### Finding the biaxial strain in the (010) plane that sets the mean nearest-neighbour distance of MgZn3O4 (Amm2)

Worked exercise: using rigid-ion Morse in LAMMPS, determine the biaxial strain in the (010) plane for which the mean nearest-neighbour distance of MgZn3O4 (Amm2) equals 1.9246 Å to within 0.0010 Å. It should be borne in mind that the computations are limited to -3.6, -2.4, -1.2 and 0 %.

At −2.4 % the calculation gives 1.9328 Å. It is known that stretching a crystal usually moves its atoms apart. With the present result too high, that points us towards −3.6 %, and the calculation there gives 1.9243 Å. This meets the target of 1.9246 Å within the tolerance, and the search ends after two runs. If we interpolate between the calculated points, exactly 1.9246 Å corresponds to about −3.56 %.